## Mean nearest-neighbour distance across crystals of space group P4mm: searching for a target value

Out of 9 crystals of space group P4mm, the goal is one with a mean nearest-neighbour distance of 2.537 Å, within 0.020 Å. Candidates are calculated one after another with PBEsol in the unnamed code. Here are the candidates with their mean atomic mass, which is known beforehand.

\begin{tabular}{lr}
\hline
candidate & mean atomic mass (u) \\
\hline
ZrAlCuAg & 72.4 \\
Al3NiRhIr & 72.5 \\
CoCu2Mo & 70.5 \\
TaVSi2AsP & 65.7 \\
Cs2Ca2SbAs & 90.4 \\
NbCuRhRu & 90.1 \\
Mn2Ni3Pd3 & 75.7 \\
ZrSn2Pb3O9 & 72.9 \\
Ti2Nb2CN3 & 41.9 \\
\hline
\end{tabular}

What helps in picking candidates is that, for crystals of space group P4mm, earlier results mostly pair a higher mean atomic mass with a larger mean nearest-neighbour distance. The calculation for CoCu2Mo, the first candidate, gives 2.485 Å. We are below the target, so I chose ZrSn2Pb3O9, which has a higher mean atomic mass (72.9 u). The calculation gives 2.138 Å. That goes against the rule of thumb: ZrSn2Pb3O9 is further from the target, so the mean atomic mass alone doesn't decide it. To bring the value up, the next candidate needs a higher mean atomic mass. That is NbCuRhRu, with 90.1 u, which gives 2.611 Å. To bring the value down, the next candidate needs a lower mean atomic mass. That is Mn2Ni3Pd3, with 75.7 u, which gives 2.532 Å. So this crystal is the one, found after four runs.